Search among crystals that contain lead for a target density of states near the Fermi level

Of 12 crystals that contain lead, one was sought with a density of states near the Fermi level of 0.38 states/eV per atom, within 0.01 states/eV per atom. The density of states near the Fermi level was calculated candidate by candidate, using r2SCAN in GPAW. The calculations started from structures already relaxed with rev-vdW-DF2. Known beforehand, the mean atomic mass of each candidate is listed below.

```
candidate,structure,mean atomic mass (u)
GePbH8,Amm2,28.8
Mo3Sn2Pb2C3,P3m1,97.6
Si3Ge2PbC2,P3m1,57.6
SnPbH8,Amm2,33.4
Si3Sn2Pb2C3,P3m1,77.2
SiPbC2,Pmm2,64.8
Ge2SnPb2C,P3m1,115.1
Tl2PbC2,P-3m1,128.0
Si2SnPbC2,P3m1,67.7
Ga2Pb2S5,P-3m1,79.3
Si2Pb3C3,P3m1,89.2
Ge2Pb5C3,P3m1,121.7
```

Previous results for crystals that contain lead had shown that the density of states near the Fermi level was mostly higher where the mean atomic mass was higher. This was used to pick candidates.

The search began with Tl2PbC2. Result: 0.66 states/eV per atom. Result too high. Moved to a lower mean atomic mass with Si3Sn2Pb2C3 (77.2 u): 0.30 states/eV per atom. A straight line through the last two results put the target at a mean atomic mass of about 88.5 u. Of those left, Si2Pb3C3 came nearest (89.2 u) and gave 0.18 states/eV per atom. Contrary to the guide, Si2Pb3C3 gave a result further from the target, which showed that the mean atomic mass was not all that counted. Search continued. To bring the value up toward the target, a higher mean atomic mass was tried: Ge2SnPb2C, at 115.1 u, which gave 0.38 states/eV per atom. That matched the target of 0.38 states/eV per atom within the tolerance, and the search among crystals stopped here.